We look for the pressure at which ZrPtGe (half-Heusler) has a band gap of 1.269 eV. A deviation of up to 0.007 eV is accepted. The calculations use PBEsol in GPAW 26.7.0. Runs can be carried out at 0, 3, 6 and 12 GPa and at no other settings.

We begin with a run at 0 GPa. This gives 1.255 eV.
The first run was made at a setting at one end of the range, and its value was too low, so only settings on one side remain. The next run therefore uses 6 GPa, which gives 1.319 eV.
Between 0 GPa and 6 GPa the value crosses the target. The next setting, 3 GPa, lies in that range. It yields 1.288 eV.
No available setting meets the target. The results for 0 GPa and 3 GPa lie on either side of 1.269 eV. Both miss the tolerance. The closest is 0 GPa, which gives 1.255 eV. Straight-line interpolation puts the target at about 1.3 GPa.

All runs from this section appear in the table below. They are given in the order in which they were made.

| pressure (GPa) | band gap (eV) |
|---|---|
| 0 | 1.255 |
| 6 | 1.319 |
| 3 | 1.288 |